### Screening crystals that contain tin for a given Debye temperature

The aim is to find, among 12 crystals that contain tin, one with a Debye temperature of 352 K, to within 10 K. Candidates are calculated one after another with PET-OMat-S, using UPET.

The mean atomic mass of each candidate is already known and is listed below.

```
candidate    structure  mean atomic mass (u)
Si2Ge3Sn          Imm2                 65.46
FeMoSn        P6_3/mmc                 90.17
AlFe2Sn           R-3m                 64.35
NbNi4Sn          F-43m                 74.40
ZrSn3S8           R-3m                 58.65
Si2SnC3           P3m1                 35.15
Si14SnC          P-42m                 32.74
CoAuSn2          P-3m1                123.33
CuAgPdSn          P2_1                 99.14
CoSnPb            Ima2                128.28
Zr4Ni3PdSn4      P-43m                 93.52
Ni3SiSn3            Cm                 80.04
```

Among crystals that contain tin, a higher mean atomic mass has mostly gone with a lower Debye temperature in earlier results. The search uses this to pick candidates. For AlFe2Sn, the first candidate, the result is 431 K. Too high, so a higher mean atomic mass is wanted next. Ni3SiSn3, with 80.04 u, gives 304 K. Through the last two results a straight line suggests a mean atomic mass near 74.11 u. NbNi4Sn, at 74.40 u, is the nearest of the remaining candidates and gives 320 K. The result is too low. We move to a crystal with a lower mean atomic mass, Si2Ge3Sn (65.46 u), which gives 344 K. That is within tolerance: Si2Ge3Sn gives 344 K. The search is finished after four runs.